The pressure at which the band gap of SiGeO4 (Cmmm) reaches 2.93 eV within 0.02 eV is sought. It is determined by PBE calculations with FLEUR MaX-R8.1. Runs are restricted to 0, 2, 4, 6 and 8 GPa, and no other settings can be used.

The calculation at 0 GPa yields 2.71 eV. With the end of the range already tried and found too low, the remaining settings all lay on one side. Of these, 4 GPa was chosen next. It gave 2.92 eV. With this, 2.93 eV is matched within the tolerance after two runs, and the search is closed.